# Screening crystals that contain phosphorus by density

The task is to find which of 14 crystals that contain phosphorus has a density of 3.224 g/cm³, to within 0.200 g/cm³. Calculations with PBE in the unnamed plane-wave code give the density of one candidate at a time.

The table below lists the mean atomic mass of each candidate, which is already known.

\begin{tabular}{lr}
\hline
candidate & mean atomic mass (u) \\
\hline
BP2 (P4mm) & 24.25 \\
In3PS3 (P6mm) & 67.37 \\
GaP2 (P4/mbm) & 43.89 \\
RbP2 (P4/mmm) & 49.14 \\
Ba3P2 (P-3m1) & 94.79 \\
Sn2P (C2/m) & 89.46 \\
Ga4As3P (P-4m2) & 66.83 \\
BiP (CsCl type) & 119.98 \\
BeB2P3 (Amm2) & 20.59 \\
GaBiP4 (F-43m) & 67.10 \\
B5P (P3m1) & 14.17 \\
CdSiP2 (I-42d) & 50.61 \\
Ti2P3 (R-3m) & 37.73 \\
In3P (P6/mmm) & 93.86 \\
\hline
\end{tabular}

Earlier results for crystals that contain phosphorus show that those with a higher mean atomic mass mostly have a higher density, and this guides the choice of the next candidate.

First in line is In3PS3, with a calculated density of 4.918 g/cm³.

Too high, so we pick a crystal with a lower mean atomic mass. The choice is Ti2P3, at 37.73 u, which gives 4.049 g/cm³.

That is too high, so the next candidate has a lower mean atomic mass: BeB2P3, at 20.59 u. It gives 2.450 g/cm³.

A linear estimate calls for a mean atomic mass of about 28.89 u. The nearest candidate still untried is BP2, at 24.25 u, and its result is 3.132 g/cm³.

This crystal fits the target of 3.224 g/cm³, and the search concludes after four runs in total.